# Tuning the density of Al2PN (P3m1) by share of Al replaced by Ga

At what share of Al replaced by Ga does Al2PN (P3m1) have a density of 3.28 g/cm³, within 0.10 g/cm³? r2SCAN+D3(BJ)-ATM runs in the unnamed code are used to find out. At 0, 25, 50, 75 and 100 % a run is possible, and at no other setting.

The first run, at 50 %, gives 3.83 g/cm³.

Above target. A second run at 100 % is needed to see the direction, and it gives 4.95 g/cm³.

By a linear estimate, the target lies near 25 %. The next run uses the nearest setting, 25 %, and returns 3.31 g/cm³.

Here the search ends, since the result is within the tolerance.